Among 13 crystals that contain gallium, we searched for one with a bulk modulus of 167.7 GPa, within 5.0 GPa, calculating one candidate at a time with UPET 0.3.1 at the PET-OMAD-S level.

The following table collects the formation energies of the candidates, which are known from earlier calculations.

| candidate | structure | formation energy (eV/atom) |
|---|---|---|
| CaGa2P2 | P6_3/mmc | -0.69 |
| GaIr2Sn | P-6m2 | -0.17 |
| AlGaIn6As8 | Pm | -0.22 |
| GaInSe2 | P4/mmm | -0.39 |
| Y6GaPbB2 | P4/mmm | -0.36 |
| GaIn2Sb3 | I-4m2 | -0.08 |
| AlGa2Ag3S6 | P31m | -0.52 |
| ScAl2Ga3N6 | P-4m2 | -1.05 |
| Al3Ga6In2SbP12 | C2 | -0.30 |
| GaInAsN | I2_12_12_1 | -0.13 |
| ScAlGa2N4 | Pm | -1.07 |
| GaIn3Sb3As | Amm2 | -0.08 |
| AlGaIn2Sb2As2 | Pc | -0.17 |

Among crystals that contain gallium, a higher formation energy has mostly gone with a lower bulk modulus in earlier results, and the choice of candidates is guided by this.

For the first candidate, CaGa2P2, the calculation gives 66.5 GPa.

As the result is too low, ScAlGa2N4 was taken next because of its lower formation energy, -1.07 eV/atom, and it gives 171.7 GPa.

This matches the target of 167.7 GPa within the tolerance, so this crystal is the one in question.